Finding the biaxial strain in the (001) plane that gives BaSrTi2O6 (Pm) a target minimum direct gap

At which biaxial strain in the (001) plane does the minimum direct gap of BaSrTi2O6 (Pm) reach 2.34 eV, within 0.02 eV? You answer this with PBE calculations in CP2K. For this task, you pick your runs from -1.2, 0, +1.2 and +2.4 % and from nothing else.

The first run, at 0 %, gives 2.64 eV. Too high, and with only one point you cannot tell the direction. The next run, at +1.2 %, gives 2.40 eV.

The last step went the right way but not far enough, so the next run goes further, to +2.4 %. It gives 2.29 eV. None of the available settings works. The results for +1.2 % and +2.4 % enclose the target of 2.34 eV, and both lie outside the tolerance. Of the two, +2.4 % comes closest with 2.29 eV. A linear estimate places the target at about +1.9 %.

All runs from the steps above appear in the next table, in the order in which they were made.

| strain (%) | minimum direct gap (eV) |
|---|---|
| 0 | 2.64 |
| 1.2 | 2.40 |
| 2.4 | 2.29 |